## Which of the crystals that contain tellurium has the wanted effective hole mass

To find which of 12 crystals that contain tellurium had an effective hole mass of 0.638 mₑ (tolerance 0.020 mₑ), I calculated the effective hole mass candidate by candidate using VASP with PBE.

The table below lists the band gap of each candidate, taken from earlier calculations.

| candidate | structure | band gap (eV) |
|---|---|---|
| GaTlTeSe | P4/mbm | 0.619 |
| KInTe2 | I4/mcm | 0.998 |
| Cd6Te5Se | P31m | 0.530 |
| La2MgP2Te | P-6m2 | 1.310 |
| Zn5Te2SeS2 | C222 | 0.958 |
| Al4Te2SeS | Pm | 1.477 |
| Na2ZnTe2 | P2_1/c | 1.695 |
| TiRuTe | half-Heusler | 0.759 |
| Mg2Cd2HgTe5 | P3m1 | 0.316 |
| Pb4Te3Se | P3m1 | 1.017 |
| Cd12Te2Se9S | Cm | 0.512 |
| CsYCdTe2Se | Cmcm | 1.547 |

For crystals that contain tellurium, a larger band gap had mostly gone with a larger effective hole mass in earlier results. I chose candidates with that in mind. I started with Cd12Te2Se9S, which gave 0.188 mₑ. The result fell short, so the next pick was KInTe2, which has a larger band gap (0.998 eV). That gave 0.652 mₑ. The result was within the tolerance, so the search among the crystals ended here after two runs.